A search among crystals of two elements for a chosen basal-plane phonon-limited resistivity at 300 K

Using PBEsol in the unnamed code, I calculated the basal-plane phonon-limited resistivity at 300 K for one candidate at a time, to find which of 14 crystals of two elements reaches 19.05 μΩ cm within 2.00 μΩ cm. Earlier calculations provide the Drude plasma energy for all of the candidates, which I list here.

| candidate | structure | Drude plasma energy (eV) |
|---|---|---|
| AgRh3 | P4/mmm | 6.439 |
| ScCu2 | I4/mmm | 4.674 |
| Ti2Cu | I4/mmm | 3.617 |
| Al2Cu | P-3m1 | 7.559 |
| Al5W | R32 | 4.306 |
| ScTe | NiAs type | 3.223 |
| V3Mo | P4/mmm | 7.497 |
| ScAg2 | I4/mmm | 4.389 |
| Ta2Co | I4/mcm | 3.735 |
| Al3Pt2 | P-3m1 | 5.434 |
| Ti2Mo | P-3m1 | 4.838 |
| Pt2Si | I4/mmm | 7.226 |
| PtRu5 | R32 | 5.884 |
| AgAu5 | R32 | 8.051 |

The search was guided by a trend seen in earlier results for crystals of two elements, namely that a higher Drude plasma energy mostly comes with a lower basal-plane phonon-limited resistivity at 300 K. I began with PtRu5, whose basal-plane phonon-limited resistivity at 300 K came out as 14.24 μΩ cm. The result being too low, the next candidate was Al3Pt2, which has a lower Drude plasma energy (5.434 eV). It gave 5.27 μΩ cm. Contrary to the rule of thumb, Al3Pt2 moved the result away from the target. The Drude plasma energy clearly does not decide the matter alone, and the search went on. As the value was too low, I moved to ScAg2, whose Drude plasma energy of 4.389 eV is lower. It gave 8.82 μΩ cm. That is too low, so I took a crystal with a lower Drude plasma energy next: Ti2Cu, with a Drude plasma energy of 3.617 eV. It gave 25.98 μΩ cm. Joining the last two results by a straight line suggests a Drude plasma energy of about 3.929 eV. I took Ta2Co (3.735 eV), the nearest of those left, and obtained 39.51 μΩ cm. The value for Ta2Co departed from the target rather than approaching it. The Drude plasma energy therefore cannot be all that matters, but the search continued. To bring the value down, the next crystal needed a higher Drude plasma energy. I took Al5W, with 4.306 eV, and the result was 18.11 μΩ cm. This crystal is therefore the one sought, found after six runs.